Calculations with PBEsol in Quantum ESPRESSO are used to find out at which strain along [100] under uniaxial stress the effective hole mass of Rb2MoO4 (C2/m) equals 3.657 mₑ, to within 0.004 mₑ. The set of settings for which runs can be carried out is fixed to 0, +0.75, +1.5 and +2.25 %.

The search starts at 0 %, where the result is 3.622 mₑ. Because the first run was made at an extreme setting and came out too low, every remaining choice lies on one side of it. The workflow therefore moves to +1.5 %, and this run returns 3.684 mₑ. From the last two runs, a linear estimate puts the target at about +0.85 %. The run is made at +0.75 %, the nearest available setting, and gives 3.657 mₑ. This value matches 3.657 mₑ within the tolerance, which ends the search.